Adjusting pressure to reach a target mean nearest-neighbour distance in ScInAsI (P-6m2)

For ScInAsI (P-6m2), the pressure is varied until the mean nearest-neighbour distance comes to 2.733 Å within 0.002 Å, with each run calculated by rev-vdW-DF2 in VASP. Runs are possible only at the following settings: 0, 1, 2 and 3 GPa.

At 0 GPa, the first result is 2.764 Å.

Our value at this stage is too high, and pressure usually brings the atoms closer together. The next setting is therefore 2 GPa, with a result of 2.734 Å. The search is complete after two runs, since the value meets the tolerance.